# Identifying a crystal with a specified band gap among crystals of space group R-3

The task is to identify, among 15 crystals of space group R-3, one with a band gap of 5.2 eV within 0.2 eV. Calculations with PBE in GPAW are carried out for one candidate at a time. Prior to these calculations, the crystal structures had been relaxed with PBEsol.

For all candidates the mean atomic mass is available in advance. The values are as follows.

| candidate | mean atomic mass (u) |
|---|---|
| CdSnO3 | 55.82 |
| CsBrF6 | 40.85 |
| LiNbO3 | 29.57 |
| CaMgC2O6 | 18.44 |
| TiZnCl6 | 40.74 |
| Ti3SnO8 | 32.53 |
| SrSnB2O6 | 32.39 |
| LiSbF6 | 30.34 |
| LiTaO3 | 47.18 |
| Ba2LaTaO6 | 69.05 |
| NiMo6Te8 | 110.35 |
| Ba2TaBiO6 | 76.06 |
| TiZnBr6 | 74.08 |
| CuSnF6 | 37.03 |
| LiAsO3 | 25.97 |

Within crystals of space group R-3, earlier results suggest that the band gap is mostly smaller where the mean atomic mass is higher. The candidates are chosen with this in mind.

The search started from CsBrF6, for which the calculated band gap is 4.0 eV. Since the value falls short of the target, the next candidate was chosen with a lower mean atomic mass. This is LiAsO3, at 25.97 u, and the result was 3.7 eV. Against expectation, the value for LiAsO3 lies further from the target, so the mean atomic mass cannot account for everything. The search is continued nonetheless. Because the result is too low, a candidate with a lower mean atomic mass followed, namely CaMgC2O6 with 18.44 u. The calculated value is 5.1 eV. The result matches the target of 5.2 eV, so this is the crystal that was looked for.